Target for this search: a mean nearest-neighbour distance of 2.654 Å, within 0.010 Å, among 11 crystals of space group P6/mmm that contain nickel. Candidates are calculated in turn with PBE in VASP 6.6.1. Each candidate comes with a known mean atomic mass, listed here.

```
candidate     mean atomic mass (u)
LaNi3Sn2                     92.07
Na2Ni3Pd3Ge4                 69.32
NiGe                         65.66
SrZrNi10                     63.81
KNi2Hg9                     163.48
BaZrNi10                     67.96
CaNi5                        55.59
InNi                         86.76
Ni6MoSi6                     47.43
ScNi5                        56.40
CaZrNi10                     59.85
```

For crystals of space group P6/mmm that contain nickel, earlier results indicate that mean nearest-neighbour distance is mostly larger where mean atomic mass is higher. The search uses this to pick candidates. Starting with Ni6MoSi6, the calculation gives 2.376 Å. Since the result is too low, LaNi3Sn2 is chosen next for its higher mean atomic mass of 92.07 u, and it gives 2.715 Å. From the last two results, a straight line points to a mean atomic mass of about 84.04 u. Closest to that is InNi, with 86.76 u, which gives 2.652 Å. Being within the tolerance, this crystal concludes the search.